The aim is to find the pressure at which GaCuAg5Sn (Pmm2) has a density of 9.456 g/cm³, within 0.040 g/cm³. The density is calculated with revPBE in SIESTA 5.4.2. The available settings are limited to 0, 2.5, 5 and 7.5 GPa.

The search begins at 0 GPa, with a result of 8.932 g/cm³. So far the value is too low. The next setting, 2.5 GPa, is chosen on the side indicated by the fact that pressure raises the density, and it gives 9.203 g/cm³. Drawing a straight line through the last two results gives about 4.8 GPa for the target. We use 5 GPa, the nearest available setting, and obtain 9.439 g/cm³. The result lies within the tolerance, so the search stops here.

Each run described above appears in the table below, in the order in which it was made.

```
pressure (GPa)  density (g/cm³)
0                         8.932
2.5                       9.203
5                         9.439
```